At what pressure is the minimum direct gap of ZnCdSeS (P3m1) equal to 1.198 eV, within 0.005 eV? We answer with r2SCAN runs in GPAW. Structures: relaxed with PBE before the calculations reported here. The search is restricted to 0, 1, 2 and 4 GPa, since no other settings can be run.

We begin at 0 GPa and obtain 1.146 eV. Result of the first run: too low, at the end of the range. Hence the search continues on the one remaining side, with 2 GPa, which gives 1.195 eV. This lies within the tolerance, so the search ends after two runs.